### Tuning the volume per atom of SrAl4O7 (C2/c) by strain along [100] under uniaxial stress

The strain along [100] under uniaxial stress at which the volume per atom of SrAl4O7 (C2/c) equals 13.285 Å³ within 0.010 Å³ is sought. Calculations are carried out with CHGNet 0.3.0 in the chgnet package. No setting other than -3.6, -2.4, -1.2 and 0 % can be used in a run.

At 0 %, a value of 13.496 Å³ is obtained in the first run. The next setting is -1.2 %, since the value so far is too high and stretching a crystal usually gives it more volume. The run with -1.2 % returns 13.422 Å³. The last two runs are joined by a straight line, which meets the target at roughly -3.4 %. A run at -3.6 %, the nearest available setting, yields 13.286 Å³. With this result inside the tolerance, the search is complete after three runs.

All runs described above are listed in the table below in the order in which they were carried out.

```
strain (%)  volume per atom (Å³)
0                         13.496
-1.2                      13.422
-3.6                      13.286
```